Finding a crystal with a target effective electron mass among crystals of space group P4/mmm

We screen 13 crystals of space group P4/mmm for an effective electron mass of 0.081 mₑ, allowing 0.020 mₑ, with sequential PBE calculations in GPAW 26.7.0. The following table collects the minimum direct gap of each candidate as obtained in earlier calculations.

```
candidate   minimum direct gap (eV)
CsRbSn2Br6                     0.64
Ca2TaAlO6                      2.32
Sr3HfTi2O9                     2.11
In2ICl                         1.04
RbGeIBr2                       0.43
HfTi2Ge3O9                     1.51
Li2BrCl                        5.48
CsPbBr2Cl                      1.76
HfSnSO2                        0.83
Mg2HfTiO6                      1.08
ZrHfO4                         3.40
K2PtBr4                        1.44
Cs3Ag2Cl5                      2.37
```

We select candidates using earlier results for crystals of space group P4/mmm, in which a larger minimum direct gap mostly accompanies a larger effective electron mass.

1. We start with Cs3Ag2Cl5 and obtain an effective electron mass of 0.477 mₑ.
2. To bring the value down, we move to RbGeIBr2, which has a smaller minimum direct gap (0.43 eV). Its result is 0.088 mₑ.

The value matches the target of 0.081 mₑ within the tolerance, so this crystal ends the search after two runs.